This section finds the thickness of a film with (10-10) faces that gives Ta2AlC (P6_3/mmc) a work function of 4.326 eV. The tolerance is 0.005 eV. HSEsol+SOC calculations in the unnamed code are used. Relaxation of the structures was done earlier with r2SCAN, not with the method used here. Runs are possible only at 5.3, 8, 10.6 and 13.3 Å.

The search begins at 10.6 Å, which gives 4.291 eV.
This is too low. One run does not show which way to go, so a second run is made at 8 Å. It gives 4.326 eV.
That is close enough to 4.326 eV. No further runs are needed.